The task is to find which of 10 films with (111) faces has a surface energy of 2.0 J/m², to within 0.1 J/m². Calculations with PBEsol in VASP give the surface energy of one candidate at a time.

Previous calculations fix the mean nearest-neighbour distance of every candidate. The table below gathers these results.

```
candidate   crystal structure    film  mean nearest-neighbour distance (Å)
Co3Pt(111)         Cu3Au type   4.2 Å                                 2.42
PtSn2(111)           fluorite  11.2 Å                                 2.75
Fe(111)                   fcc   3.9 Å                                 2.29
Be2B(111)        antifluorite   7.9 Å                                 1.92
Mg3Cd(111)         Cu3Au type   7.6 Å                                 3.10
CoSi2(111)           fluorite   9.2 Å                                 2.29
Al2Au(111)       antifluorite   6.9 Å                                 2.57
Ti2Ni(111)       antifluorite   6.7 Å                                 2.47
In(111)                   bcc   8.6 Å                                 3.16
CaCd3(111)         Cu3Au type   5.3 Å                                 3.17
```

Among films with (111) faces, a larger mean nearest-neighbour distance mostly goes with a lower surface energy, as earlier results show. The search uses this to pick candidates.

First in line is PtSn2(111), with a calculated surface energy of 0.6 J/m².

That is too low, so the next candidate has a smaller mean nearest-neighbour distance: Be2B(111), at 1.92 Å. It gives 1.9 J/m².

The search therefore ends with this crystal, after two runs.